Crystals of space group P-4m2: selection by mean nearest-neighbour distance

Which of 13 crystals of space group P-4m2 has a mean nearest-neighbour distance of 2.15 Å, within 0.03 Å? The mean nearest-neighbour distance is calculated with PBE in VASP, one candidate at a time. Each candidate's mean atomic mass is known beforehand and given in the table.

```
candidate      mean atomic mass (u)
Cr2PCl                         42.6
Na2MnZnBi2                     97.4
FeCo4Ni3                       58.5
Hf4SiGeSn2O16                  54.5
Al2AsN                         35.7
LuZnAlC2                       58.3
FeNi3Pt4                      126.5
ZnSnSb2                       106.9
MgZn5O6                        37.3
TiSiGe2                        55.3
Ca3LaGe8                       70.0
Co2SeS                         57.2
Ti2Pt2SiGe                     97.8
```

The choice is guided by earlier results for crystals of space group P-4m2: in these, a higher mean atomic mass mostly accompanies a larger mean nearest-neighbour distance. The first candidate is Ti2Pt2SiGe, whose mean nearest-neighbour distance comes out as 2.56 Å. As the value is above the target, FeCo4Ni3 is tried next, having a lower mean atomic mass (58.5 u). It yields 2.48 Å. The value lies above the target. The next candidate has a lower mean atomic mass: Al2AsN, at 35.7 u, which gives 2.10 Å. By a linear estimate from the last two results, the target corresponds to a mean atomic mass of about 38.7 u. The nearest remaining candidate is MgZn5O6, at 37.3 u. It gives 2.00 Å. The result for MgZn5O6 does not follow the rule of thumb and lies further from the target. Factors other than the mean atomic mass must matter, so the search is continued. As the value is below the target, Hf4SiGeSn2O16 is tried next, having a higher mean atomic mass (54.5 u). It yields 1.88 Å. With Hf4SiGeSn2O16, the value moved the wrong way, despite the guide. The mean atomic mass does not account for everything, and further candidates are calculated. As the value is below the target, Co2SeS is tried next, having a higher mean atomic mass (57.2 u). It yields 2.16 Å. With the target at 2.15 Å, this result is close enough, and the search concludes with this crystal.